The question here is at which share of Bi replaced by Sb the lattice parameter a of GaInBiAs (R3m) reaches 4.3405 Å, within 0.0030 Å, and we answer it with LDA calculations in CP2K. We're limited here, because the only settings available for a run are 0, 25, 50, 75 and 100 %.

First we try 0 %. That gives 4.3464 Å. The first run lay at the limit of the available settings, and its value is too high. Of the settings left, 50 % is taken next. The result is 4.3161 Å. The results at 0 % and 50 % bracket the target. Running at 25 %, between the two, gives 4.3301 Å. Here the search ends without a setting that works. The target of 4.3405 Å lies between the results for 0 % and 25 %, which are neighbours among the available settings, but neither result is within the tolerance. The closer of the two is 0 %, with 4.3464 Å, and a straight line between the two results would reach the target at about 9 %.